### Target mean nearest-neighbour distance for Cu3SbS4 (I-42m) and the biaxial strain in the (100) plane that gets there

We want the biaxial strain in the (100) plane that brings the mean nearest-neighbour distance of Cu3SbS4 (I-42m) to 2.2788 Å, give or take 0.0020 Å. Calculations with LDA, run in CP2K, are used to find it. We can run at -3, -1.5, 0, +1.5 and +3 % and at no other settings.

A first calculation at 0 % comes out at 2.2715 Å. Because stretching a crystal usually moves its atoms apart, and the current value is too low, +3 % is the setting to try next. It gives 2.2861 Å.

A straight line through the last two runs reaches the target at about +1.5 %. The nearest setting available is +1.5 %, which gives 2.2784 Å. Inside the tolerance, so no further runs are needed. Three runs in all.